## Screening of crystals of space group Imm2 for maximum zone-centre phonon frequency without LO shift

For 15 crystals of space group Imm2, the question is which one reaches a maximum zone-centre phonon frequency without LO shift of 995 cm⁻¹ within 20 cm⁻¹. One candidate after another is calculated with PBE, using CP2K 2026.2.

For each candidate, the volume per atom is known from earlier calculations and is given here.

```
candidate   volume per atom (Å³)
TaNbBi2                   23.705
Ge9Pb                     25.785
AlB2Sb3                   22.126
TaNbC2                    11.631
Ge3SnSe2S2                23.861
Si5Ge                     20.922
Al3Sb2As                  27.938
TaNbN2                    10.884
Ga3As2P                   22.925
AlGaInN3                  12.783
In3As2P                   28.806
Cd2HgSeS2                 27.785
Si3GeSn2                  25.912
B3PN2                      7.777
GeSn3C2                   22.108
```

Among crystals of space group Imm2, a larger volume per atom has mostly gone with a lower maximum zone-centre phonon frequency without LO shift in earlier results. The choice of candidate follows this.

1. The search starts with AlGaInN3, whose maximum zone-centre phonon frequency without LO shift is found to be 668 cm⁻¹.
2. This is too low, so a crystal with a smaller volume per atom comes next: TaNbN2, whose volume per atom is 10.884 Å³. It gives 581 cm⁻¹.
3. Contrary to the rule of thumb, TaNbN2 gives a value further from the target, which shows that the volume per atom is not the only factor. Further candidates are calculated. Because the last result is too low, B3PN2 is chosen next for its smaller volume per atom, 7.777 Å³. It yields 991 cm⁻¹.

That crystal meets the target of 995 cm⁻¹, and the search stops here.